Calculations with VASP at the PBEsol level were used to find the biaxial strain in the (0001) plane for which the minimum direct gap of YSc2InN4 (R3m) lies within 0.020 eV of 1.419 eV. I could run the calculations only at the following settings: -3.6, -2.4, -1.2 and 0 %.

The first run, at -3.6 %, gave 1.150 eV. Since the first result, taken at the outermost setting, was too low, only one direction was left to explore. The next run used -1.2 % and returned 1.381 eV. Going further in the same direction, to 0 %, gave 1.482 eV. The search ended without a match. The target of 1.419 eV falls between the results for the neighbouring settings -1.2 % and 0 %, but both lie outside the tolerance. I report -1.2 % as the closest, at 1.381 eV, and linear interpolation places the target near -0.7 %.

The runs described above are listed below in the order in which I carried them out.

```
strain (%)  minimum direct gap (eV)
-3.6                          1.150
-1.2                          1.381
0                             1.482
```